# A crystal with a set maximum instantaneous d-shell moment among crystals of two elements

Target: a maximum instantaneous d-shell moment of 1.754 μB, within 0.030 μB. Candidates: 10 crystals of two elements. Method: PBEsol+DMFT in w2dynamics, one candidate per run. Structures come from a prior relaxation with r2SCAN. The DMFT results are for the paramagnetic state at 600 K. The maximum lasting d-shell moment of every candidate is known from earlier calculations:

| candidate | structure | max. lasting moment of a d shell (μB) |
|---|---|---|
| IrRu3 | P6_3/mmc | 0.094 |
| TiN | NiAs type | 0.093 |
| MoGe2 | P6_222 | 0.084 |
| Mn2Ga | I4/mmm | 0.558 |
| NbO2 | fluorite | 0.897 |
| Mn2B | I4/mcm | 0.344 |
| CrIr | P4/mmm | 0.557 |
| NbS | rock salt | 0.245 |
| MnGa2 | P4/mmm | 1.511 |
| W3Mo | Cmcm | 0.037 |

The choice draws on earlier results for crystals of two elements: there, a larger maximum lasting d-shell moment usually comes with a larger maximum instantaneous d-shell moment. For Mn2B, the first candidate, the maximum instantaneous d-shell moment comes out as 1.976 μB. This is too high, so the next candidate has a smaller maximum lasting d-shell moment: W3Mo, at 0.037 μB. It gives 1.710 μB. A straight line through the last two results puts the target at a maximum lasting d-shell moment of about 0.088 μB. Of the remaining candidates, MoGe2 comes nearest, at 0.084 μB, and gives 1.727 μB. With this result, the crystal sought is found after three runs.